Target: an ionisation energy of 6.228 eV within 0.100 eV. Candidates: 10 sheets that contain lead. Calculations: LDA, Quantum ESPRESSO, one at a time.

For each candidate, the band gap is already available from earlier calculations:

| candidate | form | band gap (eV) |
|---|---|---|
| TiPbBr6 | single layer | 1.43 |
| Pb2TeSe | single layer | 0.65 |
| PbTe | single layer | 1.07 |
| PbIF | single layer | 2.20 |
| PbF4 | single layer | 2.94 |
| PbBrF | single layer | 2.87 |
| TaVPbS6 | single layer | 0.49 |
| PbI2 | turned 180°, I over a deeper I | 2.22 |
| PbO | single layer | 2.72 |
| MgPb2O3 | single layer | 2.68 |

In earlier results for sheets that contain lead, the ionisation energy is mostly higher where the band gap is larger. This is used to select among the candidates.

1. Starting with PbTe, the ionisation energy comes out as 4.608 eV.
2. Too low, so a crystal with a larger band gap is next: PbI2, with band gap 2.22 eV. It gives 6.265 eV.

This meets the target of 6.228 eV, so the search ends with this crystal.